## Tuning the effective hole mass of Ba2SrTi3O9 (P4mm) by biaxial strain in the (001) plane

The biaxial strain in the (001) plane required for Ba2SrTi3O9 (P4mm) to have an effective hole mass of 1.362 mₑ, within a tolerance of 0.008 mₑ, is found through a series of PBEsol calculations in Quantum ESPRESSO. Calculations are available only at the settings -2.4, -1.2, 0 and +1.2 %.

The search begins at 0 %, where the result is 1.193 mₑ.

As the value falls short of the target and the direction of change is not yet known, a further run at -2.4 % is made. It yields 1.360 mₑ. With the result inside the tolerance, the search is complete after two runs.